The task is to find which of 12 films that contain arsenic has an ionisation energy of 4.7 eV, within 0.1 eV. We calculate the ionisation energy one candidate at a time with r2SCAN in the unnamed plane-wave code.

For each candidate, the mean nearest-neighbour distance is known from earlier calculations and appears in the following table.

| candidate | crystal structure | film | mean nearest-neighbour distance (Å) |
|---|---|---|---|
| Ga2In3As5(100) | Imm2 | 4.2 Å | 2.4781 |
| Ga4SbAsP2(11-20) | R3m | 6.1 Å | 2.3927 |
| In2AgAsSe2(100) | I-4m2 | 8.5 Å | 2.5853 |
| AlGa3As2P2(010) | Cm | 7.9 Å | 2.3593 |
| Cs4CdAsP(11-20) | R3m | 6.2 Å | 3.0581 |
| AlGaBAs3(11-20) | P3m1 | 9.6 Å | 2.2429 |
| CoAs2O6(10-11) | P-31m | 9.1 Å | 1.8166 |
| Ba2MgAs2(100) | Cmc2_1 | 4.5 Å | 2.7976 |
| AlGa2As3(100) | Imm2 | 4.0 Å | 2.3854 |
| Ga3In3Sb2As4(010) | Cm | 19.2 Å | 2.5416 |
| GaAs(10-10) | wurtzite | 17.5 Å | 2.4285 |
| In6SbAs2P3(10-10) | P31m | 19.5 Å | 2.5841 |

Earlier results for films that contain arsenic show that a larger mean nearest-neighbour distance mostly goes with a lower ionisation energy. This guides the choice of the next candidate. First, AlGa3As2P2(010) yields 5.5 eV. The result exceeds the target. We move to a larger mean nearest-neighbour distance and take In6SbAs2P3(10-10) (2.5841 Å), which yields 5.0 eV. Fitting a straight line to the last two points gives a mean nearest-neighbour distance of roughly 2.7190 Å. Of the remaining crystals, Ba2MgAs2(100) comes closest at 2.7976 Å. It yields 2.5 eV. The linear estimate from the last two results points to a mean nearest-neighbour distance near 2.6097 Å. We take In2AgAsSe2(100) (2.5853 Å), the nearest of those left, and get 4.7 eV. With 4.7 eV, In2AgAsSe2(100) satisfies the target of 4.7 eV. We stop after four runs.